## Picking a crystal by its Young's modulus from crystals of space group P4/mbm

The task: among 11 crystals of space group P4/mbm, find one with a Young's modulus of 277 GPa, within 3 GPa. Each candidate takes a PBEsol calculation in VASP, run one after another. From earlier calculations we already know the formation energy for each candidate:

| candidate | formation energy (eV/atom) |
|---|---|
| NaSbO3 | −1.63 |
| Ta3Be2 | −0.16 |
| Zr2TiSi2 | −0.92 |
| Ga2Mo3 | 0.04 |
| LiTaO3 | −2.70 |
| LiNbO3 | −2.58 |
| NaTaO3 | −2.72 |
| SrZrO3 | −3.40 |
| Ti2RuSi2 | −0.84 |
| TiTa2Si2 | −0.74 |
| YB2C2 | −0.50 |

Earlier results show a rule for crystals of space group P4/mbm: if the formation energy is higher, the Young's modulus is mostly higher too. The choice follows this rule.

First comes LiNbO3: 246 GPa. Since the value is too low, the next candidate has a higher formation energy: Zr2TiSi2 with −0.92 eV/atom, giving 241 GPa. This is a step in the wrong direction: Zr2TiSi2 breaks the rule of thumb. More than formation energy matters here, and we keep looking. Since the value is too low, the next candidate has a higher formation energy: Ta3Be2 with −0.16 eV/atom, giving 279 GPa. That is close enough to the target of 277 GPa, so this crystal is the answer.